The task is to find the biaxial strain in the (100) plane at which TiMo3N4 (P2/m) has a volume per atom of 9.778 Å³, within 0.010 Å³, using MACE-MPA-0 calculations in MACE 0.3.16. The calculations can only be run at a fixed set of settings: -2.4, -1.6, -0.8 and 0 %.

A first calculation is made at 0 %. It returns 9.958 Å³. The result so far is too high, and physics points the way: stretching a crystal usually gives it more volume. Moving accordingly to −0.8 % gives 9.867 Å³. By a linear estimate from the last two runs, the target lies near −1.58 %. The run at −1.6 %, the nearest setting available, gives 9.783 Å³. With that, the target of 9.778 Å³ is met within the tolerance after three runs.